The formation energy of crystals that contain tantalum and the search for a given value

Using SevenNet-0 in SevenNet 0.13.0, I calculated the formation energy for one candidate at a time, to find which of 11 crystals that contain tantalum reaches -0.723 eV/atom within 0.100 eV/atom.

For each candidate, the mean nearest-neighbour distance has been calculated previously and is given in the following table.

| candidate | structure | mean nearest-neighbour distance (Å) |
|---|---|---|
| Ca2TaBiO6 | Pmm2 | 2.0649 |
| LiTaO3 | R-3 | 1.9734 |
| Ta6PdPt | P4/mmm | 2.8311 |
| HfTa2C3 | P-3m1 | 2.2592 |
| YTaO4 | I4_1md | 2.0200 |
| LuTaO4 | Pc | 1.9688 |
| TaWMoAs3 | P3m1 | 2.5781 |
| TaB2 | P6_3/mmc | 1.9515 |
| TaClO2 | P4/mmm | 2.0818 |
| TaNbCo2 | P4/mmm | 2.6081 |
| ScTaO4 | P-4m2 | 2.0414 |

In earlier results for crystals that contain tantalum, the mean nearest-neighbour distances and formation energies mostly rise together, a larger mean nearest-neighbour distance going with a higher formation energy. I used this when choosing among the candidates.

The first candidate was Ca2TaBiO6, for which the formation energy came out as -2.446 eV/atom. To bring the value up, the next crystal needed a larger mean nearest-neighbour distance. I took TaWMoAs3, with 2.5781 Å, and the result was -0.209 eV/atom. The result being too high, the next candidate was HfTa2C3, which has a smaller mean nearest-neighbour distance (2.2592 Å). It gave -0.791 eV/atom. This is the crystal I was looking for, so the search ends here.